I want to find which of the 13 crystals of space group P2_1/c reaches a density of 6.144 g/cm³, within 0.200 g/cm³. To answer this I calculate one candidate at a time with SevenNet-0 in SevenNet. I start from the mean atomic mass, which is available for all candidates:

| candidate | mean atomic mass (u) |
|---|---|
| MgNiTe4 | 98.9 |
| HfS2 | 80.9 |
| CsBSe3 | 76.1 |
| TaNO | 70.3 |
| Mg3As2O8 | 27.0 |
| Pd7Se2 | 100.3 |
| YScGa2O6 | 36.9 |
| CdGeN2 | 53.3 |
| HfO2 | 70.2 |
| TiGeO4 | 30.7 |
| HfSe2 | 112.1 |
| TiVO4 | 27.1 |
| WO3 | 58.0 |

Among crystals of space group P2_1/c, a higher mean atomic mass has mostly gone with a higher density in earlier results, so I chose the next candidate on that basis.

For TiGeO4, the first candidate, I get 4.985 g/cm³.

That is too low, so the next candidate should have a higher mean atomic mass. I chose YScGa2O6, whose mean atomic mass is 36.9 u. It gives 5.056 g/cm³.

Since the result is below the target, I picked a crystal with a higher mean atomic mass: CdGeN2, at 53.3 u. It gives 6.117 g/cm³.

That matches the target of 6.144 g/cm³, and the search ends after three runs.